### Volume per atom of SrCuO2 (Cmcm) as a function of pressure

We want the pressure at which SrCuO2 (Cmcm) has a volume per atom of 12.41 Å³, with a tolerance of 0.10 Å³. Each run is a PBEsol calculation in VASP. The available settings are 0, 5, 10, 15 and 20 GPa. Values between them cannot be run.

Starting at 0 GPa, the calculation gives 14.09 Å³. At this point the result is too high. It is known that pressure lowers the volume per atom. Applying this, the next setting is 10 GPa, and the run gives 12.84 Å³. A linear estimate from the last two runs puts the target near 13.4 GPa. We use the closest available setting, 15 GPa. It gives 12.39 Å³. This lies within the tolerance around the target, and the search is complete after three runs.